Which of these 11 titanium-doped crystals that contain carbon reaches a substitution energy of -1.5 eV? A miss of up to 0.1 eV is allowed. We compute the substitution energy of one candidate after another, using MACE-MPA-0 in MACE 0.3.16.

Each candidate's change in volume per atom is already known from earlier work. Here they are.

| candidate | crystal structure | defect | change in volume (%) |
|---|---|---|---|
| Zr5C3N2 | R-3m | Ti-doped, cell of 30 atoms | -1.2 |
| ZrHf2CN2 | I4/mmm | Ti-doped, cell of 30 atoms | -1.4 |
| Hf2CO | R-3m | Ti-doped, cell of 28 atoms | -1.0 |
| TaC | WC type | Ti-doped, cell of 36 atoms | -0.3 |
| Ta3Nb2C5 | R-3m | Ti-doped, cell of 40 atoms | -0.6 |
| Nb2C | CdI2 type | Ti-doped, cell of 27 atoms | -0.3 |
| Zr3VC4 | Pm-3m | Ti-doped, cell of 32 atoms | 0.7 |
| Ta4NbC5 | C2/m | Ti-doped, cell of 30 atoms | -0.6 |
| Ta3Nb2VC3 | P3m1 | Ti-doped, cell of 36 atoms | -0.2 |
| Ta2VC3 | Immm | Ti-doped, cell of 30 atoms | -0.8 |
| HfTaC2 | R-3m | Ti-doped, cell of 28 atoms | -1.1 |

Earlier results for titanium-doped crystals that contain carbon show a pattern. Those with a larger change in volume per atom mostly have a lower substitution energy. This guides our choice.

Start with Ti-doped TaC. The calculated substitution energy is 0.0 eV.

The result is above the target. We move to Ti-doped Zr3VC4, with a larger change in volume per atom of 0.7 %. Its result is -1.5 eV.

This is the crystal we were looking for.